The aim was to identify the strain along [100] under uniaxial stress at which TiAlCoPt (Pmmm) has a transverse strain of 0.95 %, within 0.09 %. To this end, PET-OMat-S calculations were carried out with UPET 0.3.1. The available settings are restricted to -2, -1, +1 and +2 %.

The search was started at -1 %, where 0.47 % was found. The value obtained so far was too low. Since a crystal that is stretched in one direction usually shrinks across it, the search moved to -2 %, which gave 0.99 %. Agreement within the tolerance was thereby reached after two runs, and the search was ended. Exactly 0.95 % would be reached at approximately -1.92 %, as estimated by interpolation between the runs.